# Searching among crystals that contain hafnium for a crystal with a given density

The task is to pick from 12 crystals that contain hafnium one whose density is 10.9 g/cm³, to within 0.2 g/cm³. I run PBEsol calculations in VASP 6.6.1 for one candidate after another.

The table lists the mean atomic mass, which I already have for all candidates.

```json
[
  {"candidate": "HfNb2WN2", "structure": "P4mm", "mean atomic mass (u)": 96.0},
  {"candidate": "HfGe", "structure": "rock salt", "mean atomic mass (u)": 125.6},
  {"candidate": "ZrHfPb2O6", "structure": "Pm", "mean atomic mass (u)": 78.0},
  {"candidate": "Hf3VO8", "structure": "Immm", "mean atomic mass (u)": 59.5},
  {"candidate": "Hf2Al2O7", "structure": "C2/m", "mean atomic mass (u)": 47.5},
  {"candidate": "HfGeSn2O8", "structure": "Pmmm", "mean atomic mass (u)": 51.4},
  {"candidate": "Hf3Ni4Si", "structure": "Pm", "mean atomic mass (u)": 99.8},
  {"candidate": "HfTiGe2", "structure": "Cmmm", "mean atomic mass (u)": 92.9},
  {"candidate": "Zr2HfVN2", "structure": "Amm2", "mean atomic mass (u)": 73.3},
  {"candidate": "HfCu2HgS4", "structure": "I-42m", "mean atomic mass (u)": 79.3},
  {"candidate": "Hf2N2O", "structure": "P2_1/m", "mean atomic mass (u)": 80.2},
  {"candidate": "Hf2CrN3", "structure": "C2/m", "mean atomic mass (u)": 75.2}
]
```

In earlier results for crystals that contain hafnium, the density is mostly higher when the mean atomic mass is higher. This tells me which candidate to try. I begin with Hf2Al2O7 and get a density of 6.6 g/cm³. Since that falls short, I pick HfTiGe2, with the higher mean atomic mass of 92.9 u. Its result is 9.1 g/cm³. The straight line through the last two results crosses the target at a mean atomic mass of about 125.6 u. I therefore calculate HfGe (125.6 u), which gives 10.8 g/cm³. The result is within the tolerance, so this is the crystal I wanted.